A target lattice parameter a among crystals with the fluorite structure that contain germanium

The aim is to find, among 11 crystals with the fluorite structure that contain germanium, one with a lattice parameter a of 6.199 Å (tolerance 0.060 Å). Each candidate is calculated in turn with PBEsol in VASP.

Each candidate with its known mean atomic mass:

```
candidate  mean atomic mass (u)
GePb2                     162.3
PdGe2                      83.9
AuGe2                     114.1
GeO2                       34.9
NiGe2                      68.0
PtGe2                     113.4
SiGe2                      57.8
GeF2                       36.9
GeSn2                     103.3
CoGe2                      68.1
RuGe2                      82.1
```

The choice is guided by earlier results for crystals with the fluorite structure that contain germanium: where the mean atomic mass is higher, the lattice parameter a is mostly larger. The search begins with PtGe2, at 5.998 Å. Below the target, hence AuGe2 next, whose mean atomic mass of 114.1 u is higher. Result: 6.199 Å. The result is within tolerance, so this is the crystal sought, and the search ends after two runs.